Calculations with SCAN in GPAW 26.7.0 are used to locate the strain along [001] under uniaxial stress at which SiGeO4 (Cmmm) has a minimum direct gap of 3.98 eV, within 0.03 eV. The crystal structures used in these calculations had previously been relaxed with PBEsol. Calculations are available only at -2.4, -1.2, 0, +1.2 and +2.4 %.

The first run, at +2.4 %, gives 3.46 eV. A value that is too low at the extreme setting of the range leaves only one direction open. The search continued with 0 % and obtained 3.72 eV.

From a linear estimate through the last two points, the target lies at about −2.4 %. The next run therefore uses −2.4 % and gives 3.99 eV. This lies within the tolerance, and the search ends after three runs.